# Searching crystals of three elements for a given minimum direct gap

This section searches 11 crystals of three elements for a minimum direct gap of 5.912 eV, with a tolerance of 0.200 eV. We compute the minimum direct gap of one candidate after another with B3LYP in VASP. All structures enter these calculations after a prior relaxation with PBE.

Each candidate comes with a known mean atomic mass, listed here.

| candidate | structure | mean atomic mass (u) |
|---|---|---|
| Al3As2P | P3m1 | 43.6 |
| Ga3As2P | P3m1 | 65.0 |
| TiGeO4 | Cmmm | 30.7 |
| ZnHgS2 | P3m1 | 82.5 |
| In3As2P | P3m1 | 87.5 |
| MgTiO3 | C2/m | 24.0 |
| BiVO4 | I4_1/amd | 54.0 |
| SrTiO3 | cubic perovskite | 36.7 |
| Y2TiO5 | Cmcm | 38.2 |
| LuScO3 | P3m1 | 53.6 |
| BPO4 | P3_121 | 17.6 |

The choice of the next candidate follows a trend seen in earlier results for crystals of three elements: a higher mean atomic mass mostly comes with a smaller minimum direct gap.

For SrTiO3, our first candidate, the calculation yields 3.913 eV.

Since the result falls short of the target, the next candidate has a lower mean atomic mass. We take BPO4 (17.6 u) and find 9.460 eV.

From a linear estimate through the last two points, the target requires a mean atomic mass near 29.8 u. The nearest remaining candidate is TiGeO4, at 30.7 u, which gives 3.047 eV.

Drawing a straight line through the two latest results, we expect the target at a mean atomic mass of roughly 24.8 u. MgTiO3, with 24.0 u, lies nearest among the rest. It yields 5.766 eV.

With this crystal the search reaches its goal. It takes four runs in all.